# Adjustment of biaxial strain in the (0001) plane toward a set effective hole mass for MoS2 (P6_3/mmc)

The aim was to find the biaxial strain in the (0001) plane at which the effective hole mass of MoS2 (P6_3/mmc) reached 0.76 mₑ, within 0.01 mₑ. Calculations with r2SCAN+D3(BJ) in the unnamed plane-wave code were used. Runs were possible only at -1.6, -0.8, 0, +0.8 and +1.6 %.

A first calculation at 0 % returned 0.72 mₑ. One run below the target left the direction open, so the next was made at −0.8 %. It gave 0.76 mₑ. The tolerance was met at this point, and the search for 0.76 mₑ was complete.